**Locating the pressure that yields a desired mean nearest-neighbour distance for WMoS2O2 (P-6m2)**

For WMoS2O2 (P-6m2), we vary the pressure until the mean nearest-neighbour distance matches 2.205 Å to within 0.001 Å, calculated with LDA in VASP 6.6.1. No setting other than 0, 2, 4 and 6 GPa can be sampled.

At 6 GPa, the initial calculation yields 2.202 Å. 2 GPa is chosen next because the value is too low and pressure usually brings the atoms closer together. This run gives 2.209 Å. Drawing a straight line through the last two results points to about 4.3 GPa. The run at 4 GPa, closest to this, gives 2.205 Å. This lies within the tolerance, and the search ends after three runs.